To find the share of P replaced by As that gives Mg3P2 (Pn-3m) a density of 3.1 g/cm³ within 0.1 g/cm³, I ran a series of PBEsol calculations with SIESTA. Only a fixed set of settings could be run, namely 0, 25, 50, 75 and 100 %.

A first run at 0 % resulted in 2.0 g/cm³. At the extreme setting used first, the result came out too low. This left settings on one side only, and the following run, at 50 %, gave 2.6 g/cm³. From a straight line through the previous two runs, I estimated about 92 %. The nearest setting available was 100 %, where the value came out as 3.1 g/cm³. This is within the tolerance, so the search ended there after three runs.